The question for this entry: at which share of S replaced by Te does the lattice parameter a of AlAgS2 (P3m1) reach 3.5189 Å, within 0.0040 Å? We answer it with PET-MAD-S 1.6+D3(BJ) calculations in UPET 0.3.1. The setup allows runs at 0, 2.78, 5.56 and 12.5 % and at nothing in between.

At 0 % the result is 3.5020 Å.

The first run sat at one end of the available range and came out too low, so only settings on one side remain. The next run uses 2.78 % and gives 3.5184 Å. This is close enough to the target of 3.5189 Å, and the search stops after two runs.